## Finding the strain along [0001] under uniaxial stress that gives Ti2GeC (P6_3/mmc) the volume per atom I want

The aim is to locate the strain along [0001] under uniaxial stress for which the volume per atom of Ti2GeC (P6_3/mmc) comes to 12.915 Å³ within 0.009 Å³, using PBEsol in the unnamed plane-wave code. The choice is restricted to -1.5, -0.75, 0, +0.75 and +1.5 %, since those are the only settings at which runs can be made.

A first calculation at 0 % comes out at 13.002 Å³. At this point the result is too high. We know that stretching a crystal usually gives it more volume, so the search moves to -0.75 %, and that run gives 12.957 Å³. Following a linear estimate based on the last two runs, the target lies near -1.45 %. The nearest available choice, -1.5 %, gives 12.912 Å³. So -1.5 % is the answer, giving 12.912 Å³, and the search needed three runs.